The share of O replaced by S at which the density of CaO (rock salt) reaches 3.422 g/cm³, within 0.040 g/cm³, was determined by calculations with PBEsol in VASP 6.6.1. The settings at which runs are possible are limited to 0, 25, 50, 75 and 100 %.

The search was started at 100 %, where 2.672 g/cm³ was obtained. Since the first run already used an extreme setting and its value came out too low, the search could only continue in one direction. The next run was made at 50 %, which gave 2.877 g/cm³. Going further in the same direction, a run at 25 % was made, giving 3.082 g/cm³. The last step went the right way but not far enough, so 0 %, further on, was run next. It gave 3.419 g/cm³. The target of 3.422 g/cm³ is met within the tolerance, so no further runs were needed.

The runs referred to above are summarised in the following table, in the order in which they were performed.

```
share replaced (%)  density (g/cm³)
100                           2.672
50                            2.877
25                            3.082
0                             3.419
```